# Among crystals of three elements, a crystal with the wanted mean nearest-neighbour distance

Out of 10 crystals of three elements, we want the one with a mean nearest-neighbour distance of 2.413 Å within 0.040 Å. The mean nearest-neighbour distance comes from HSE06+D3(BJ) calculations in the unnamed plane-wave code, done candidate by candidate. Below is the mean atomic mass of each candidate, known before the search starts.

```
candidate  structure  mean atomic mass (u)
HSeC2           C2/c                    26
CdHg3O4           Pm                    97
Sn4TeS7         Fmm2                    69
Ga4Te3Se          Pm                    93
ZnGeSe3          R-3                    75
Ga4SeS3           Cm                    57
C4S3F4           P-1                    20
TeCO             R3m                    52
C8NCl4           P-1                    19
SeCO             R3m                    36
```

A useful guide for crystals of three elements: in earlier results, a higher mean atomic mass mostly came with a larger mean nearest-neighbour distance. We choose candidates with this in mind. The first candidate is HSeC2. Its mean nearest-neighbour distance comes out as 1.355 Å. To bring the value up we choose a higher mean atomic mass: Ga4Te3Se has 93 u and gives 2.506 Å. Above target, so we go to Sn4TeS7, whose mean atomic mass is lower at 69 u. Result: 2.425 Å. That meets the target of 2.413 Å within the tolerance, and the search stops here.